## Effective hole mass as a selection criterion for crystals that contain arsenic

From a set of 9 crystals that contain arsenic, a crystal with an effective hole mass of 0.152 mₑ is sought, with a tolerance of 0.006 mₑ. The effective hole mass is computed for one candidate at a time using optB88-vdW in SIESTA 5.4.2. The geometries were taken from an earlier relaxation carried out with PBEsol. For all candidates, the minimum direct gap has already been calculated. The values are collected below.

```
candidate            minimum direct gap (eV)
Al6InSb5As2 (Imm2)                      0.86
Sr6GaAs5 (P6_3/mcm)                     1.13
Al4As3P (R3m)                           2.24
AlGa4As4P (R3m)                         0.87
Al3Ga3As4P2 (P3m1)                      1.10
AlInAs2 (P3m1)                          0.54
Ga3As2P (P3m1)                          0.79
AlGaAsP (Pm)                            1.55
Ga4As3P (R3m)                           0.65
```

Earlier results for crystals that contain arsenic show that those with a larger minimum direct gap mostly have a larger effective hole mass. This relation is used to guide the choice of candidates.

The first calculation is carried out for Al4As3P and yields an effective hole mass of 0.274 mₑ.

As the result is too high, a candidate with a smaller minimum direct gap is taken next. For Sr6GaAs5 (1.13 eV), the calculation gives 0.877 mₑ.

The outcome for Sr6GaAs5 runs against the rule of thumb, as it moves away from the target. The minimum direct gap is therefore not a complete guide, and further candidates are considered. Since the result exceeds the target, the next candidate should have a smaller minimum direct gap. AlInAs2, at 0.54 eV, is selected and yields 0.151 mₑ.

This crystal is therefore the one sought, and the search ends after three runs.